To find the share of Tl replaced by In that gives Tl3SbS4 (I-43m) a volume per atom of 30.7 Å³ within 0.1 Å³, I ran a series of PBE calculations with ABINIT 10.8.3. I could run the calculations only at the following settings: 0, 33.3, 66.7 and 100 %.

I began at 33.3 %, which gave 30.3 Å³. Too low a value and no indication of direction led to a second run, at 66.7 %, which yielded 29.9 Å³. The change went the wrong way. A run at 0 %, in the opposite direction, gave 30.7 Å³. This falls within the tolerance, and the search was complete.